Matching a target minimum direct gap within crystals of space group R3

Goal: among 10 crystals of space group R3, one with a minimum direct gap of 2.2 eV, within 0.1 eV. Candidates run one by one with AM05 in VASP. From earlier calculations, the candidates have the following volumes per atom.

| candidate | volume per atom (Å³) |
|---|---|
| Sc2AlInO6 | 11.093 |
| HfZn2GeO6 | 10.664 |
| NaLiNb2O6 | 11.451 |
| TiCd2GeO6 | 11.714 |
| AlGa2InO6 | 10.162 |
| NaNb2CuO6 | 11.379 |
| LaAlGa2O6 | 10.810 |
| YAlIn2O6 | 12.032 |
| NaNb2AgO6 | 12.044 |
| Li2HfMoO6 | 11.292 |

Earlier results for crystals of space group R3 show that those with a larger volume per atom mostly have a smaller minimum direct gap. This guides the choice. The first candidate, NaLiNb2O6, gives 3.2 eV. This is too high, so a crystal with a larger volume per atom is taken next: NaNb2AgO6, whose volume per atom is 12.044 Å³. It gives 2.1 eV. It is within tolerance, so this is the crystal sought.